## Selection of a crystal with a prescribed density from crystals of space group Amm2

The aim is to identify, among 10 crystals of space group Amm2, a crystal whose density is 7.43 g/cm³ to within 0.30 g/cm³. Candidates are calculated one after another with PBEsol using VASP.

For every candidate, the mean atomic mass is available in advance, as shown here.

| candidate | mean atomic mass (u) |
|---|---|
| MnFe2Co2Ni7 | 57.9 |
| Si14GeSn | 36.5 |
| ZrTi7Si8 | 40.7 |
| Si5Ge3 | 44.8 |
| Al5Ru | 39.3 |
| GeSnPb6 | 179.3 |
| TiTaN2 | 64.2 |
| NiPt5Si3 | 124.3 |
| NaLiTa2S6 | 58.4 |
| Nb3Ag2TeS6 | 67.9 |

In earlier results for crystals of space group Amm2, the density was mostly higher when the mean atomic mass was higher. This tendency is used to select among the candidates.

The search starts with Si5Ge3, which gives 3.55 g/cm³.

Since the result is below target, Nb3Ag2TeS6 is chosen for its higher mean atomic mass of 67.9 u. It gives 5.98 g/cm³.

Too low, so the search moves to a higher mean atomic mass. NiPt5Si3, with 124.3 u, gives 14.79 g/cm³.

The search closes here without a result. According to the results collected and the rule used to guide the search, a crystal meeting the aim would have a mean atomic mass from 67.9 u to 124.3 u, and no untried candidate lies in this range. The closest approach, 5.98 g/cm³, belongs to Nb3Ag2TeS6.